### Controlling the band gap of MgHgTe2 (I-42d) through the thickness of a film with (110) faces

To locate the thickness of a film with (110) faces giving a band gap of 1.86 eV (within 0.01 eV) for MgHgTe2 (I-42d), a series of r2SCAN calculations was run in the unnamed plane-wave code. The grid of settings comprised 6.8, 9.1, 11.4 and 13.7 Å only.

Starting at 11.4 Å, we obtained 1.73 eV. A second run was needed to determine the direction, because the value was too low. At 6.8 Å it gave 1.87 eV. The result met the target of 1.86 eV within the tolerance, so no further runs were made.